At which biaxial strain in the (100) plane does GeSnPb3C3 (Pm) reach a volume per atom of 20.418 Å³, within 0.060 Å³? PBEsol calculations in GPAW 26.7.0 answer this. Only the settings -2, -1, 0, +1 and +2 % are available for runs.

Start at 0 %, which gives 20.710 Å³. Because stretching a crystal usually gives it more volume, a value that is too high calls for −1 %. Result: 20.429 Å³. The target of 20.418 Å³ is met within the tolerance, and the search stops here.